The task: find the biaxial strain in the (001) plane that gives MgFeO2 (Pmmm) a volume per atom of 9.765 Å³, within 0.008 Å³. We use PBE in VASP 6.6.1. Only the settings -0.5, 0, +0.5 and +1 % are available for a run, and the search stays within them.

At 0 %, the first calculation yields 9.825 Å³. At this point the value is too high. The next run uses -0.5 %, because stretching a crystal usually gives it more volume, and it gives 9.770 Å³. With this value inside the tolerance, no further run is needed.